The task is to find which of 10 crystals of space group P6_3/mmc has a longitudinal speed of sound of 5.439 km/s, within 0.100 km/s. Single-candidate runs with PBEsol in the unnamed code are used. For all candidates the mean atomic mass is available in advance, as listed below.

```
candidate  mean atomic mass (u)
Ti2RuC                    52.20
LaZnSi                    77.46
Ti2Al3C4                  24.97
SrCuN                     55.06
Nb2SbC                    79.90
Ta2Al3Pt                 106.32
Ta2Al3Rh                  90.96
Ti3GaN2                   40.22
Hf2SN2                    83.41
YGaAu                    118.53
```

Among crystals of space group P6_3/mmc, a higher mean atomic mass mostly goes with a lower longitudinal speed of sound, according to earlier results. The choice of the next candidate follows this trend.

Ti2Al3C4 is taken first. Result: 10.158 km/s. The value is above the target. The next candidate, Ta2Al3Pt, has a higher mean atomic mass (106.32 u) and gives 5.445 km/s. Ta2Al3Pt meets the target with 5.445 km/s, after two runs.